Using UPET with PET-OMAD-S, the workflow calculates the transverse speed of sound of 13 crystals of three elements one by one until it finds a value of 3.754 km/s, within 0.100 km/s.

Already known for every candidate, the mean atomic mass is given in the following table.

| candidate | mean atomic mass (u) |
|---|---|
| V4C3O (Cmmm) | 32.0 |
| ZrTaN2 (P-6) | 75.0 |
| GaInSb2 (I-42d) | 107.0 |
| Ta5Sb2As2 (C2/m) | 144.2 |
| Li4I3Cl (Pm-3m) | 55.5 |
| VW4Si10 (I4/mmm) | 71.1 |
| TaCuRu2 (Heusler) | 111.7 |
| Ga3InSb4 (P-4m2) | 101.4 |
| LiPN2 (I-42d) | 16.5 |
| Si3Ge7C2 (Cm) | 51.4 |
| YAlN2 (Ima2) | 36.0 |
| MgCuBi (half-Heusler) | 98.9 |
| Ca3SbAs (Pmm2) | 63.4 |

For crystals of three elements, a higher mean atomic mass has mostly been found together with a lower transverse speed of sound in earlier results. The search uses this to decide which candidate to calculate next. The first calculation, for V4C3O, yields 5.149 km/s. Since the result lies above the target, a crystal with a higher mean atomic mass is taken next: VW4Si10, at 71.1 u, which gives 4.279 km/s. From the last two points, a linear estimate suggests a mean atomic mass of roughly 94.7 u. The candidate nearest to this is MgCuBi, with 98.9 u, and its result is 1.967 km/s. Following a straight line through the previous two results, the target should lie at a mean atomic mass near 77.4 u. Of the crystals not yet calculated, ZrTaN2 (75.0 u) is closest, giving 3.801 km/s. This crystal satisfies the target within the tolerance, which ends the search after four runs.